There are 9 crystals of space group Pc to choose from, and the aim is a band gap of 3.706 eV, within 0.090 eV. Each candidate's band gap is computed separately at the r2SCAN level in GPAW. The geometries used here are those obtained from an earlier relaxation with PBEsol. The following table lists the known mean atomic mass of all candidates.

| candidate | mean atomic mass (u) |
|---|---|
| Li2GeSnN2O2 | 33 |
| Ga4As3P | 67 |
| ScTaO4 | 48 |
| ScNbO4 | 34 |
| Li2Ga2SO3 | 29 |
| Li2Ga2S3O | 33 |
| Nb2AsPO8 | 35 |
| TaNbP2 | 84 |
| NaLiI2O6 | 38 |

The choice is guided by earlier results for crystals of space group Pc, in which the band gap is mostly smaller where the mean atomic mass is higher.

1. We begin with ScTaO4, which gives 3.481 eV.
2. The value lies below the target, and NaLiI2O6, whose mean atomic mass of 38 u is lower, is tried next. The result is 2.540 eV.
3. With NaLiI2O6, the value has moved in the wrong direction, so factors other than the mean atomic mass must play a part. The search goes on. Being too low, the result points towards a lower mean atomic mass. The choice falls on Li2GeSnN2O2 (33 u), which gives 2.780 eV.
4. This is too low, so a crystal with a lower mean atomic mass is taken next: Li2Ga2SO3, whose mean atomic mass is 29 u. It gives 3.676 eV.

The target of 3.706 eV is matched to within the tolerance, and the search among the crystals stops here.